I search 11 crystals that contain zinc for a maximum zone-centre phonon frequency without LO shift of 437.6 cm⁻¹, within 7.0 cm⁻¹, calculating each candidate in turn with Stillinger-Weber in LAMMPS 22 Jul 2025. The candidates and their known mean atomic mass are as follows.

| candidate | mean atomic mass (u) |
|---|---|
| ZnCd4Te5 (Cm) | 115.3 |
| Zn4TeS3 (P-4m2) | 60.7 |
| Zn3Hg5Se4S4 (Cm) | 102.7 |
| ZnHgTeS (P-4m2) | 106.4 |
| Zn5Te2S3 (C2) | 67.8 |
| ZnTe (zinc blende) | 96.5 |
| Zn3TeSeS (Imm2) | 72.5 |
| ZnHg2SeS2 (I-4m2) | 101.6 |
| Zn5HgSe2S4 (Cm) | 67.8 |
| Zn5CdTe3Se3 (P3m1) | 88.3 |
| Zn3Hg2Se5 (Imm2) | 99.2 |

In earlier results for crystals that contain zinc, the maximum zone-centre phonon frequency without LO shift mostly went down when the mean atomic mass went up. This guides the search. For Zn3Hg5Se4S4, the first candidate, the maximum zone-centre phonon frequency without LO shift comes out as 417.6 cm⁻¹. Below the target. A crystal with a lower mean atomic mass comes next, ZnTe with 96.5 u, giving 279.6 cm⁻¹. The result for ZnTe moved away from the target, against the rule of thumb, so the mean atomic mass is not all that counts. I continue the search. A result below the target was obtained, so Zn4TeS3 was selected, having a lower mean atomic mass of 60.7 u. The calculation gave 451.8 cm⁻¹. Too high, so I move to a higher mean atomic mass and pick Zn5Te2S3 (67.8 u). The result is 439.4 cm⁻¹. That matches the target of 437.6 cm⁻¹ within the tolerance, and I stop after four runs.